We looked for the pressure at which the mean nearest-neighbour distance of Al3Co2CuW2 (Pmmm) comes to 2.5366 Å, allowing a tolerance of 0.0020 Å. Each run used PBEsol in SIESTA. Calculations are available only at the following settings: 0, 4, 8 and 12 GPa.

A first calculation at 0 GPa yields 2.5510 Å.

The value so far is too high. Since pressure usually brings the atoms closer together, the next setting to try is 4 GPa, which gives 2.5366 Å. That meets the target within the tolerance, which ends the search after two runs.